The search concerned 13 crystals with the cubic perovskite structure. An elastic constant C12 of 77 GPa, with a tolerance of 5 GPa, was to be found, and the candidates were calculated one at a time at the MACE-MPA-0 level with MACE. The table below gives the mean nearest-neighbour distance of each candidate, as obtained in earlier calculations.

| candidate | mean nearest-neighbour distance (Å) |
|---|---|
| HfSnO3 | 2.2427 |
| LaAlO3 | 2.0653 |
| ScAlO3 | 1.9667 |
| SrTaO3 | 2.1988 |
| YAlO3 | 2.0095 |
| CsPbCl3 | 3.1141 |
| CaTaO3 | 2.1767 |
| SiPbO3 | 2.0417 |
| CsCdBr3 | 3.0562 |
| GdTiO3 | 2.1206 |
| YTiO3 | 2.1107 |
| CaNbO3 | 2.1864 |
| TiInO3 | 2.1324 |

Earlier results for crystals with the cubic perovskite structure show that those with a larger mean nearest-neighbour distance mostly have a lower elastic constant C12. This is used to guide the choice of candidates.

The first candidate was YAlO3, for which an elastic constant C12 of 114 GPa was obtained. A result above the target was obtained, so HfSnO3 was selected, having a larger mean nearest-neighbour distance of 2.2427 Å. The calculation gave 92 GPa. Since the last result was too high, a candidate with a larger mean nearest-neighbour distance was taken. For CsCdBr3 (3.0562 Å), 14 GPa was obtained. The search was ended without a match. From the results obtained so far and the rule by which the search was guided, the mean nearest-neighbour distance of the wanted crystal is expected to lie between 2.2427 Å and 3.0562 Å, but none of the untried candidates falls in that interval. The closest result was obtained for HfSnO3, with 92 GPa.